We search 15 crystals that contain aluminium for one with a shear modulus of 134.6 GPa, within 5.0 GPa, and calculate each candidate in turn with r2SCAN+D3(BJ) in the unnamed plane-wave code. The following table gives the mean nearest-neighbour distance of the candidates, taken from earlier calculations.

| candidate | mean nearest-neighbour distance (Å) |
|---|---|
| AlInAsP (P3m1) | 2.467 |
| AlInCu2O4 (P-3m1) | 1.891 |
| AlGaInN3 (Cc) | 1.937 |
| Al3Ga2InAs6 (P31m) | 2.457 |
| Al4AsP3 (Cm) | 2.370 |
| Al3AsP2 (P3m1) | 2.375 |
| YScAlN3 (P3m1) | 2.211 |
| Al2TeSe (R3m) | 2.546 |
| AlGa2N3 (Cmc2_1) | 1.899 |
| Al4TeSeS2 (P3m1) | 2.435 |
| ScAlGa4N6 (Cm) | 1.932 |
| AlInSbAs (P3m1) | 2.551 |
| AlN (wurtzite) | 1.882 |
| Al3In3SbAs3P2 (P31m) | 2.486 |
| Sc4AlGaN6 (C2/m) | 2.133 |

We choose candidates using a trend from earlier results for crystals that contain aluminium: where the mean nearest-neighbour distance is larger, the shear modulus is mostly lower.

We start with Al3Ga2InAs6, which gives 42.0 GPa.

The value falls short, and ScAlGa4N6 (mean nearest-neighbour distance 1.932 Å, which is smaller) comes next, giving 91.1 GPa.

Too low, so we pick AlN, with a smaller mean nearest-neighbour distance of 1.882 Å, and get 133.1 GPa.

That makes this crystal the one we want, and we stop here.